A crystal with a set band gap, sought among crystals of 5 elements

The task is to find, among 11 crystals of 5 elements, a crystal whose band gap is 3.7 eV, with a tolerance of 0.2 eV. Each candidate is calculated in turn using rSCAN in VASP 6.6.1. The crystal structures had been relaxed beforehand with another method, PBEsol.

The candidates, with their known mean atomic mass, are listed in the following table.

```
candidate      structure  mean atomic mass (u)
Sc2NbVGa4Sb4        C222                    83
CaLiGeHO4           P2_1                    23
ScTaNbAlO8            P2                    39
BaSrZrTiO6          Pmmm                    46
BaSrTiMnO6          Pmmm                    42
ZrTaNbMo3C6           Pm                    60
KLaSnBiO6          F-43m                    60
AlGa2InAsP3           Pm                    56
CaLiSnHO4           P2_1                    29
CaMgZn2Sn2Se8         C2                    76
Ti2TaNi2PdGe3       Amm2                    80
```

Since earlier results for crystals of 5 elements show the band gap mostly to be smaller when the mean atomic mass is higher, the candidates are chosen with this in mind.

1. Starting with Ti2TaNi2PdGe3, we obtain a band gap of 0.0 eV.
2. That is too low, so the next candidate is a crystal with a lower mean atomic mass: ScTaNbAlO8, whose mean atomic mass is 39 u. It gives 3.8 eV.

That matches the target, 3.7 eV, and the search ends here.